This section determines the biaxial strain in the (001) plane for which Mn2ZnSe4 (spinel) attains a density of 5.28 g/cm³, to within 0.01 g/cm³, using PBE calculations in VASP. It should be kept in mind that the runs are restricted to the settings -1.2, 0, +1.2 and +2.4 %.

As a starting point, a run at 0 % yields 5.35 g/cm³. Stretching a crystal usually lowers its density, as is known from physics. With the current value too high, this fixes the side on which the next setting lies, and +1.2 % was therefore run. Its result was 5.31 g/cm³.

A linear estimate from the last two points puts the target at roughly +2.1 %. The next run is therefore made at +2.4 %, the nearest available setting, and gives 5.28 g/cm³. The value now agrees with the target of 5.28 g/cm³ within the tolerance, and the search is complete after three runs.

The following table gathers the runs described above and gives them in the order in which they were done.

```
strain (%)  density (g/cm³)
0                      5.35
1.2                    5.31
2.4                    5.28
```